# A search over crystals that contain hydrogen for a given minimum direct gap

Among 10 crystals that contain hydrogen, I looked for one with a minimum direct gap of 1.8 eV to within 0.2 eV. The calculations were done with LDA in CP2K, one candidate at a time. The relaxation of the structures was done separately, with PBE, before these calculations.

We already know the mean atomic mass of all the candidates. They are listed here:

| candidate | structure | mean atomic mass (u) |
|---|---|---|
| Sc2P3H3O9 | P6_3/m | 19.4 |
| GaHO2 | Pnma | 25.7 |
| AlH3O3 | P2_12_12_1 | 11.1 |
| CrHO2 | Pnma | 21.3 |
| ScHO2 | Pnma | 19.5 |
| Na4H3F | P4/mmm | 14.2 |
| NaZnP2HO7 | P-1 | 21.9 |
| FeHO2 | Pnma | 22.2 |
| AlHO2 | Pnma | 15.0 |
| FeHO2 | C2/c | 22.2 |

Among crystals that contain hydrogen, a higher mean atomic mass has mostly gone with a smaller minimum direct gap in earlier results. That helped decide which candidate to try.

First came FeHO2 (Pnma). Its minimum direct gap came out at 0.5 eV. The value is too low, so the next choice was ScHO2, whose mean atomic mass is lower at 19.5 u. It came out at 4.5 eV. From the two latest results, a straight line suggests a mean atomic mass of roughly 21.3 u. Among the remaining candidates, CrHO2 is closest with 21.3 u. Its result was 1.3 eV. After three runs, the search has come up empty. Going by the results so far and the rule we used to steer it, the crystal we want should have a mean atomic mass between 19.5 u and 21.3 u, but none of the remaining candidates falls in that range. The closest we got was CrHO2, at 1.3 eV.